In this exercise we look among 8 crystals of space group R3m for one with a density of 7.22 g/cm³, within 0.50 g/cm³. The density is calculated for one candidate at a time with PBEsol in GPAW.

For each candidate we already know the mean atomic mass, as listed below.

| candidate | mean atomic mass (u) |
|---|---|
| Sc2GaPt8Sb | 153.50 |
| KCNO | 20.28 |
| TaNbCN | 74.97 |
| ZnAlPS | 38.85 |
| AlCuS2 | 38.66 |
| TaWN | 126.27 |
| VWCN | 65.20 |
| BaHfPCl | 95.56 |

We can guide the search with a trend seen in earlier results for crystals of space group R3m: where the mean atomic mass is higher, the density is mostly higher as well. Our first choice is TaWN. Its density is 16.78 g/cm³. Too high. A crystal with a lower mean atomic mass should bring us closer, so we try ZnAlPS with 38.85 u, which gives 3.25 g/cm³. A straight line through the last two results puts the target at a mean atomic mass of about 64.50 u. Nearest remaining: VWCN (65.20 u), which gives 11.23 g/cm³. After three runs, the search ends without a match. Judging by the results so far and the rule that guided the search, the crystal we want should have a mean atomic mass between 38.85 u and 65.20 u, yet none of the untried candidates falls in that range. The closest result was that of ZnAlPS, at 3.25 g/cm³.